The aim is to find, among 9 crystals that contain arsenic, one with a minimum direct gap of 0.645 eV to within 0.040 eV. I compute the minimum direct gap for one candidate at a time using PBEsol in GPAW. The mean atomic mass is already known for every candidate and is listed below.

| candidate | mean atomic mass (u) |
|---|---|
| Ca6As2Br3Cl3 (P-4m2) | 53 |
| AlIn3As2P2 (Pm) | 73 |
| Zr2Co2SbAs (R3m) | 83 |
| Ga5InAs3P3 (Pm) | 65 |
| MgInAsSe (R3m) | 73 |
| Tl3AsSe3 (R3m) | 132 |
| GaAl3As4 (Pmm2) | 56 |
| LiInAsCl (R3m) | 58 |
| Al3Ga2SbAs4 (R3m) | 64 |

In earlier results for crystals that contain arsenic, candidates with a higher mean atomic mass mostly showed a smaller minimum direct gap. I choose the next candidate accordingly.

LiInAsCl is calculated first and gives 0.899 eV. Since the value is too high, the next candidate should have a higher mean atomic mass. I take AlIn3As2P2 (73 u), which yields 0.495 eV. Drawing a straight line through the two most recent results, I place the target at a mean atomic mass of about 67 u. Among those left, Ga5InAs3P3 (65 u) lies nearest and gives 0.648 eV. I therefore take this crystal as the one I was looking for, since its result meets the target within the tolerance. In total I made three runs.